The search covers 13 crystals that contain oxygen. Target: a density of 4.95 g/cm³, within 0.20 g/cm³. Each candidate is calculated in turn, with PBE in VASP.

For every candidate, the mean atomic mass is already known:

\begin{tabular}{lr}
\hline
candidate & mean atomic mass (u) \\
\hline
AlFe2O4 (spinel) & 28.95 \\
ZrHf3O8 (P4/mmm) & 62.89 \\
LaSO (Cmce) & 62.32 \\
Mg2PbO4 (spinel) & 45.69 \\
La3Al2FeO9 (P4/mmm) & 44.70 \\
Lu3TaO7 (Cmcm) & 74.35 \\
NaLiCuW2O8 (P1) & 45.32 \\
Rb2WO4 (spinel) & 59.82 \\
TaGaO4 (Pmc2\_1) & 52.44 \\
HgPbO3 (R32) & 91.16 \\
Zn2AlGaIn2O8 (C2/m) & 41.79 \\
Na4Zn2GeSnO8 (P-1) & 33.88 \\
BaSrZr2O6 (Cmcm) & 50.34 \\
\hline
\end{tabular}

Among crystals that contain oxygen, a higher mean atomic mass mostly goes with a higher density. Earlier results show this. The choice of candidate follows it.

First up: ZrHf3O8, with a calculated density of 9.54 g/cm³. That is too high. The next candidate has a lower mean atomic mass: AlFe2O4, at 28.95 u. It gives 4.63 g/cm³. Linear estimate for the mean atomic mass: about 31.16 u. Nearest remaining candidate: Na4Zn2GeSnO8, at 33.88 u. Result: 4.94 g/cm³. This is the crystal that was looked for. The search took three runs.